### Looking through crystals of space group Pm for a given effective hole mass

We have 10 crystals of space group Pm and want one whose effective hole mass is 1.670 mₑ, plus or minus 0.080 mₑ. One candidate at a time, we calculate it with PBEsol in GPAW. We took the structures as relaxed with PBE and then ran the calculations on them.

From earlier calculations, we already know the band gap of each candidate:

| candidate | band gap (eV) |
|---|---|
| Mg4Zn4Te7Se | 1.037 |
| ZrSi2GeO8 | 1.457 |
| Al4GaInB2P8 | 0.609 |
| Zn3CdSe2S2 | 0.726 |
| ZnCdSn2O4 | 0.634 |
| Mg4Zn4TeSe7 | 0.923 |
| Ta2NbVO10 | 1.506 |
| ZrSi3Ge2N8 | 2.247 |
| NbSbTe5 | 0.536 |
| GeSnPb2Cl8 | 2.775 |

Among crystals of space group Pm, a larger band gap has mostly gone with a larger effective hole mass in earlier results, so we can use the band gap as a guide.

1. So we try NbSbTe5 first, and the effective hole mass is 0.406 mₑ.
2. The result is below the target, so we pick a crystal with a larger band gap, namely Ta2NbVO10 at 1.506 eV, and get 2.414 mₑ.
3. Fitting a straight line through the last two results gives a band gap near 1.147 eV. We pick Mg4Zn4Te7Se, at 1.037 eV, the nearest one left, and get 0.307 mₑ.
4. The linear estimate says a band gap of about 1.340 eV. The best match left is ZrSi2GeO8, with 1.457 eV, and it comes out at 1.720 mₑ.

Since the result is within the tolerance of the target value, this is the crystal we wanted.